Task: among 12 crystals of three elements, locate one whose density lies within 0.300 g/cm³ of 2.821 g/cm³. Each candidate gets its own PBE calculation in VASP.

We already have the mean atomic mass of each candidate, listed here:

```
candidate         structure  mean atomic mass (u)
Lu3Hf2F              P6/mmm                   150
TbBe2H2              P6/mmm                    36
In2Te2O              P4/nmm                   100
Mg2CdSe3              P-3m1                    66
LaScF2               P4/mmm                    55
ZrTi2B3                P6mm                    37
NaTi2Pt3              P-3m1                   117
Cd2TeSe5               Pmm2                    93
Ca3BF                 Pm-3m                    30
MgAuI3     cubic perovskite                   120
SrTa2O5                Cmmm                    66
ScAl4As               F-43m                    38
```

Within crystals of three elements, earlier results show that a higher mean atomic mass mostly means a higher density. The search relies on this rule for these crystals only.

1. NaTi2Pt3 goes first, with a density of 11.341 g/cm³.
2. The result lies above the target. Next is Ca3BF, whose mean atomic mass is lower (30 u), and it yields 1.750 g/cm³.
3. A straight line through the last two results puts the target at a mean atomic mass of about 40 u. Of the candidates left, ScAl4As comes nearest (38 u) and gives 2.033 g/cm³.
4. Linear estimate: a mean atomic mass of about 60 u. Nearest remaining candidate: LaScF2 (55 u). Result: 2.856 g/cm³.

This crystal fits 2.821 g/cm³, so the search closes after four runs.